The question to be answered is which of 13 zinc-doped crystals has a maximum gap near the Fermi level of 1.45 eV, within 0.10 eV. The maximum gap near the Fermi level is calculated for one candidate at a time with PBEsol in the unnamed code.

Earlier calculations provide the change in volume per atom for every candidate, as given in the following table.

| candidate | crystal structure | defect | change in volume (%) |
|---|---|---|---|
| Li2AlGaO4 | C222_1 | Zn-doped, cell of 32 atoms | 2.533 |
| Tl2BiSbTe4 | P-1 | Zn-doped, cell of 32 atoms | -0.369 |
| GaAlAs2 | Cm | Zn-doped, cell of 36 atoms | -0.202 |
| Li7TaO6 | R3 | Zn-doped, cell of 28 atoms | 3.820 |
| AlGa3In2N6 | P3m1 | Zn-doped, cell of 48 atoms | -1.396 |
| Ba2TaAlO6 | Fm-3m | Zn-doped, cell of 40 atoms | 1.524 |
| AlIn3N4 | Pm | Zn-doped, cell of 32 atoms | 0.823 |
| Al2GaInN4 | P-42m | Zn-doped, +1% biaxial strain in the (001) plane, cell of 32 atoms | 0.540 |
| Al5Ga2Sb2As5 | R3m | Zn-doped, cell of 42 atoms | -0.400 |
| Al4Bi2O9 | Pbam | Zn-doped, cell of 30 atoms | 1.909 |
| CdCuAgSiSe4 | I-4 | Zn-doped, cell of 32 atoms | -1.274 |
| Al6Ge5 | R-3c | Zn-doped, cell of 44 atoms | -0.270 |
| PbTe | rock salt | Zn-doped, cell of 32 atoms | -0.051 |

Earlier results for zinc-doped crystals show that those with a larger change in volume per atom mostly have a larger maximum gap near the Fermi level. This is used to guide the choice of the next candidate. For Zn-doped Li7TaO6, taken first, the maximum gap near the Fermi level comes out as 3.20 eV. Since the result exceeds the target, the next candidate should have a smaller change in volume per atom. Zn-doped Al4Bi2O9 is chosen (1.909 %), and 2.58 eV is obtained. The value lies above the target. A candidate with a smaller change in volume per atom is therefore needed, and Zn-doped Al2GaInN4, with 0.540 %, is calculated, giving 1.73 eV. The linear estimate from the last two results is a change in volume per atom of about 0.089 %. Since Zn-doped PbTe, at -0.051 %, is the closest candidate remaining, it is calculated next, giving 0.59 eV. On the basis of the results obtained and the rule used to guide the search, the required crystal is expected to have a change in volume per atom between -0.051 % and 0.540 %. None of the candidates not yet calculated falls within this interval. The closest value found is that of Zn-doped Al2GaInN4, 1.73 eV, and the search is therefore ended after four runs.